We sought, among 9 crystals of four elements, a crystal with a minimum direct gap of 2.57 eV to within 0.08 eV. Candidates were calculated one after another with PBE using VASP 6.6.1. For each candidate, the formation energy is already available from earlier calculations and is given in the table below.

```json
[
  {"candidate": "Ba3Ti2SnO9", "structure": "P4/mmm", "formation energy (eV/atom)": -2.775},
  {"candidate": "Y2AlIn2N5", "structure": "Imm2", "formation energy (eV/atom)": -0.674},
  {"candidate": "YScGaN3", "structure": "Pm", "formation energy (eV/atom)": -1.109},
  {"candidate": "CaGeSn2O6", "structure": "P4/mmm", "formation energy (eV/atom)": -1.528},
  {"candidate": "ZrAl2PbO6", "structure": "P4/mmm", "formation energy (eV/atom)": -2.517},
  {"candidate": "VSn2SbO6", "structure": "Amm2", "formation energy (eV/atom)": -1.592},
  {"candidate": "Cs3K3Br2O2", "structure": "Fmmm", "formation energy (eV/atom)": -1.323},
  {"candidate": "CsRbSn2Br6", "structure": "P4/mmm", "formation energy (eV/atom)": -1.287},
  {"candidate": "LaSc2BO6", "structure": "R32", "formation energy (eV/atom)": -2.988}
]
```

For crystals of four elements, earlier results indicate that the minimum direct gap is mostly smaller where the formation energy is higher. The search made use of this relation.

1. We began with LaSc2BO6, for which the minimum direct gap is 3.61 eV.
2. As the result exceeds the target, we turned to a crystal with a higher formation energy, namely ZrAl2PbO6 (−2.517 eV/atom), which yields 2.62 eV.

The search concludes with ZrAl2PbO6, whose value of 2.62 eV meets the target after two runs.